Goal of this workflow: among 15 films that contain gallium, find one whose ionisation energy is within 0.04 eV of 5.11 eV. The candidates are calculated one at a time in SIESTA at the LDA level. Structure relaxation was done in an earlier step, using PBEsol. The table below lists the band gap of each candidate, taken from earlier calculations.

| candidate | crystal structure | film | band gap (eV) |
|---|---|---|---|
| Ga2Se3(010) | Cc | 5.8 Å | 1.35 |
| AlGaO3(11-20) | R3c | 4.9 Å | 1.99 |
| Al2GaAs2P(11-20) | P3m1 | 7.9 Å | 1.09 |
| AlGa4As3P2(100) | I-4m2 | 3.9 Å | 1.66 |
| AlGaSbP(11-20) | P3m1 | 8.2 Å | 1.18 |
| Li3Al2GaO6(100) | C2/m | 13.0 Å | 2.43 |
| GaN(10-10) | wurtzite | 5.5 Å | 2.03 |
| AlGa4P5(11-20) | R3m | 7.7 Å | 1.12 |
| AlGaInSb3(11-20) | P3m1 | 8.9 Å | 0.74 |
| AlGa2In2P5(11-20) | R3m | 7.9 Å | 1.23 |
| Ga3AlN4(010) | Cm | 6.3 Å | 2.15 |
| Ga2In3AsP4(010) | Imm2 | 8.1 Å | 0.94 |
| Ga2AsP(11-20) | R3m | 7.8 Å | 1.05 |
| AlGa2As3(010) | Imm2 | 6.0 Å | 0.22 |
| MgAlGaO4(11-20) | R3m | 7.9 Å | 2.46 |

The search draws on a trend seen in earlier results for films that contain gallium: a larger band gap mostly comes with a higher ionisation energy.

The first candidate is Ga3AlN4(010), and its ionisation energy comes out at 6.15 eV.

That is too high, so we move to a crystal with a smaller band gap: Ga2In3AsP4(010), at 0.94 eV. It gives 5.08 eV.

That matches 5.11 eV within the tolerance, so this crystal is the one, found after two runs.